### Finding the strain along [100] under uniaxial stress that gives GeSnSe2 (Pmc2_1) a set minimum direct gap

Target: a minimum direct gap of 1.189 eV for GeSnSe2 (Pmc2_1), within 0.020 eV. Calculations with HSE06@PBE in GPAW 26.7.0 search over strain along [100] under uniaxial stress. The geometries come from an earlier relaxation with rev-vdW-DF2. Available settings for runs: -2, -1, 0, +1 and +2 %, and none in between.

Run one: -2 %, with 1.399 eV. The first run used the extreme setting and gave a value that is too high, so only settings on one side remain. The next is 0 %, which gives 1.201 eV. That is close enough to 1.189 eV, within tolerance, so no further run is made.